Screening films that contain zinc for a target electron affinity

This entry searches 11 films that contain zinc for an electron affinity of 3.760 eV within 0.060 eV, calculating one candidate at a time by PBEsol+D3(BJ) in SIESTA 5.4.2. I list the band gap of each candidate as found in earlier calculations.

| candidate | crystal structure | film | band gap (eV) |
|---|---|---|---|
| Zn3SeS2(010) | Imm2 | 11.6 Å | 2.221 |
| CdZnS2(11-20) | P3m1 | 5.9 Å | 2.530 |
| Zn3Cd2S5(11-20) | R3m | 5.9 Å | 2.539 |
| ZnCdSe2(11-20) | R3m | 8.3 Å | 1.809 |
| MgZnO2(11-20) | P3m1 | 8.2 Å | 2.241 |
| ZnO(001) | rock salt | 8.5 Å | 1.107 |
| ZnSe(110) | zinc blende | 10.0 Å | 2.003 |
| ZnHgF4(100) | Cmmm | 10.5 Å | 1.702 |
| Mg4ZnO5(001) | Immm | 22.1 Å | 1.902 |
| Zn2AsBr(11-20) | R3m | 8.1 Å | 1.363 |
| ZnCdO2(100) | Pmn2_1 | 10.2 Å | 0.776 |

In earlier results for films that contain zinc, crystals with a larger band gap mostly had a smaller electron affinity. I rely on this when picking the next candidate.

A first calculation, for Zn3Cd2S5(11-20), gives an electron affinity of 3.626 eV. Since the result lies below the target, I choose a candidate with a smaller band gap. It is CdZnS2(11-20) (2.530 eV), and the result is 3.643 eV. The value falls short of the target. Next comes MgZnO2(11-20), with a smaller band gap of 2.241 eV, and it gives 3.387 eV. Contrary to the rule of thumb, MgZnO2(11-20) lands further from the target. The band gap evidently does not decide everything, and the search goes on. To bring the value up I take ZnSe(110), whose band gap of 2.003 eV is smaller. It yields 3.819 eV. This crystal meets the target of 3.760 eV, so the search ends here.